Our aim was to find a candidate among 12 crystals that contain oxygen with a density within 0.2 g/cm³ of 7.1 g/cm³. The calculations were done one crystal at a time in MACE 0.3.16 with MACE-MPA-0.

We already have the mean atomic mass for all candidates. It is given in the following table.

<table>
<tr><th>candidate</th><th>mean atomic mass (u)</th></tr>
<tr><td>Ba6GeSnO2 (Fm-3m)</td><td>105</td></tr>
<tr><td>HfTiNO (R3m)</td><td>64</td></tr>
<tr><td>Cs2K3LiTeO2 (P-4m2)</td><td>61</td></tr>
<tr><td>Sc2O3 (Pnma)</td><td>28</td></tr>
<tr><td>Mg2GeH2O5 (Imm2)</td><td>20</td></tr>
<tr><td>ZrTiPb2O6 (Imm2)</td><td>65</td></tr>
<tr><td>Ta4Sb3AsO16 (P2)</td><td>59</td></tr>
<tr><td>YScMn2O6 (P-3m1)</td><td>34</td></tr>
<tr><td>BaMnO3 (P6_3/mmc)</td><td>48</td></tr>
<tr><td>BaSrFeBiO6 (F-43m)</td><td>59</td></tr>
<tr><td>Na7AgO4 (R-3m)</td><td>28</td></tr>
<tr><td>HfVO4 (P-42_1m)</td><td>49</td></tr>
</table>

To pick candidates, we used a trend from earlier results for crystals that contain oxygen. There, a higher mean atomic mass mostly comes with a higher density.

We started with HfTiNO, which gives 9.7 g/cm³.

Since this is too high, the next candidate should have a lower mean atomic mass. We chose YScMn2O6 (34 u) and got 4.6 g/cm³.

Drawing a straight line through the two latest results, we expect the target near a mean atomic mass of 49 u. The closest remaining candidate is HfVO4 at 49 u, which gives 7.0 g/cm³.

So this is the crystal we were looking for.